**BeTe (zinc blende): minimum direct gap controlled by biaxial strain in the (110) plane**

The target is a minimum direct gap of 3.37 eV for BeTe (zinc blende), to within 0.04 eV. The setting varied is biaxial strain in the (110) plane, and each run uses RPBE in GPAW. The geometries used here come from an earlier relaxation with PBEsol. Of all possible settings, only 0, +1.2, +2.4 and +3.6 % are covered by calculations.

At 0 %, the starting point, the result is 3.93 eV.

Too high a value at the very first setting, which lies at one end of the range, leaves settings on one side only. Of these, +1.2 % is tried next and gives 3.67 eV.

A straight line through the last two runs reaches the target at about +2.6 %. The nearest available setting is +2.4 %, which gives 3.39 eV.

That result meets the target of 3.37 eV within the tolerance, so no further runs are needed.